Calculations with r2SCAN in Quantum ESPRESSO 7.5 were used to determine the strain along [010] under uniaxial stress at which BC2N (Pmm2) attains a band gap of 1.890 eV, within 0.020 eV. All calculations were performed on structures relaxed beforehand with PBE. Only the settings 0, +1.5, +3 and +4.5 % are accessible in the present set of runs.

We started at 0 %, which gives 1.968 eV.
+3 % was tried next, because the first run, made at the end of the range of settings, gave a value that was too high and left candidates on one side only. It gave 1.702 eV.
The linear estimate from the last two runs is about +0.9 %. Choosing the nearest setting, +1.5 %, gives 1.897 eV.
Since this result is within the tolerance, no further runs were needed. In total, the search took three runs.

A full record of the runs, kept in the order of execution, is given in the table below.

```
strain (%)  band gap (eV)
0                   1.968
3                   1.702
1.5                 1.897
```